We look among 12 crystals that contain aluminium for one whose shear modulus is 31.80 GPa, to within 4.00 GPa. Each candidate is calculated separately with PET-MAD-S 1.6 in UPET. For every candidate, the mean nearest-neighbour distance is available from earlier calculations. They are listed below.

| candidate | mean nearest-neighbour distance (Å) |
|---|---|
| AlWCN (P3m1) | 1.95 |
| Al5In2Sb4AsP2 (Cm) | 2.53 |
| ScAl2InN4 (I-4) | 1.96 |
| AlB6P7 (R3m) | 1.99 |
| ZrAl2 (cubic Laves) | 2.80 |
| Al2Ga3InAs4N2 (Cm) | 2.13 |
| Al3B2Sb3As2 (R3m) | 2.37 |
| AlGa3Sb3P (Cm) | 2.52 |
| Al3InB2N6 (P3m1) | 1.75 |
| Al3AsP2 (P3m1) | 2.38 |
| Sc2AlN3 (I4/mmm) | 2.07 |
| LaAlGaSb3 (P3m1) | 2.75 |

In earlier results for crystals that contain aluminium, mean nearest-neighbour distance and shear modulus mostly move in opposite directions: a larger mean nearest-neighbour distance, a lower shear modulus. That tells us where to look. The first run, for LaAlGaSb3, gives 18.24 GPa. The value falls short. A smaller mean nearest-neighbour distance should help, so Al5In2Sb4AsP2, at 2.53 Å. It gives 30.49 GPa. That matches the target of 31.80 GPa, so this crystal is the one, found after two runs.